# Results of the electron affinity search over films with (11-20) faces

Here is the search for an electron affinity of 1.0 eV, within 0.1 eV, among 13 films with (11-20) faces. Each candidate was calculated in turn with HSE06@PBE in GPAW. Before these calculations, I relaxed the structures with PBE. For each candidate, the band gap is known from previous calculations:

```
candidate        crystal structure                    film  band gap (eV)
SrCaBr4(11-20)                R-3m                   5.2 Å           5.00
NaS(11-20)                P6_3/mmc                   6.8 Å           2.32
AlBPN(11-20)                  P3m1                  11.1 Å           2.27
Pb3TeSeS(11-20)               P3m1                   8.9 Å           1.73
La2WO6(11-20)                  R-3                   6.4 Å           4.95
RbKY2F8(11-20)                   –  8 Å, Rb at the surface           8.41
Y2Al2SO5(11-20)                  –  11 Å, S at the surface           4.56
ZnCdHgS3(11-20)               P3m1                   8.2 Å           2.30
Li3As(11-20)                P6/mmm                   6.8 Å           1.24
LiNbO3(11-20)                  R3c                   7.8 Å           4.92
BaGeF6(11-20)                 R-3m                   3.7 Å           8.15
SiGe(11-20)                    R3m         9.9 Å, H-capped           1.58
AlBAs2(11-20)                  R3m                  16.7 Å           0.93
```

Among films with (11-20) faces, a larger band gap has mostly gone with a smaller electron affinity in earlier results. That steered which candidate I picked next.

First up was AlBPN(11-20), with a result of 3.1 eV.

That is too high, so the next candidate needed a larger band gap: BaGeF6(11-20), with 8.15 eV. It gave 2.5 eV.

Too high, so I picked RbKY2F8(11-20), whose band gap of 8.41 eV is larger. Its result was 0.9 eV.

This one fits, and the search ended after three runs.